For FeNi (P4/mmm), the density of states near the Fermi level depends on the biaxial strain in the (001) plane. The aim is to find the setting that gives 0.60 states/eV per atom within a tolerance of 0.01 states/eV per atom, and r2SCAN calculations in VASP are used for this. All structures used here had been relaxed beforehand, with PBEsol. Calculations can be carried out at the following settings only: -2, -1, 0, +1 and +2 %.

The search is begun at 0 %, where 0.57 states/eV per atom is found. As the result lies too low and one run gives no direction, a second calculation is carried out at +1 %. It yields 0.60 states/eV per atom. The required value, 0.60 states/eV per atom, is reproduced within the tolerance, and the search is concluded.